## Locating the biaxial strain in the (010) plane at which W3MoS8 (Imm2) attains a prescribed volume per atom

For W3MoS8 (Imm2), the aim is to find the biaxial strain in the (010) plane at which the volume per atom comes to 17.21 Å³ within 0.06 Å³. Calculations with PBE+D3(BJ), carried out in VASP 6.6.1, settle the matter. The search is confined to the settings -2, -1, 0, +1 and +2 %, since these are the only ones at which a run can be made.

The first run, at -2 %, gives 16.80 Å³.

It is known that stretching a crystal usually gives it more volume. With the current value too low, this fixes the side on which the search must continue, and the run with -1 % returned 17.09 Å³.

The last step went the right way but not far enough, so the next run goes further, to 0 %. It gives 17.38 Å³.

Between -1 % and 0 % there is no further setting to try, and neither of them brings the result within the tolerance of the target. The closest approach is that of -1 %, which gives 17.09 Å³. If the result varied linearly between the two, it would reach 17.21 Å³ at about -0.6 %.